The question is at which biaxial strain in the (001) plane the in-plane stress of PbF2 (fluorite) reaches −1.108 GPa, within 0.200 GPa. I answer it with vdW-DF calculations in SIESTA. The set of settings I can compute is fixed to -2.4, -1.2, +1.2 and +2.4 %, and no other setting can be checked.

I start at +2.4 %. The result is 2.345 GPa. The result so far is too high. Since more stretching needs more tensile stress, I move to +1.2 %, which gives 1.131 GPa.

From a straight line through the last two results, I expect the target near −1.0 %. At −1.2 %, the nearest setting I can use, the result is −1.133 GPa. The result lies within the tolerance. I end the search after three runs.